The aim is to find the biaxial strain in the (0001) plane at which the density of Li3Fe3PdO8 (R-3m) reaches 4.76 g/cm³, within 0.01 g/cm³. Calculations with PBEsol in VASP are used to answer this. Calculations are available only at the settings -0.8, 0, +0.8 and +1.6 %.

The search begins at 0 %, where the result is 4.82 g/cm³.

The value so far is too high. Since stretching a crystal usually lowers its density, the next run used +0.8 %, which gave 4.77 g/cm³. This is close enough to the target of 4.76 g/cm³, and the search stops.